The goal is a lattice parameter a of 3.3010 Å for Zr2WMoS8 (P3m1), within 0.0020 Å. We look for the pressure that gives it. The runs use PBE+D3(BJ) in VASP. There are runs at 0, 1, 2 and 3 GPa. Those are the only settings we can use.

We start at 0 GPa. The result is 3.3332 Å. Right now we are too high. From physics, pressure usually shortens the lattice parameters. So the next run should use 2 GPa. That run gives 3.3102 Å. Use the last two points for a linear estimate. That gives about 2.8 GPa. The available setting nearest to it is 3 GPa, with 3.3001 Å. This is close enough to 3.3010 Å. We are done, after three runs.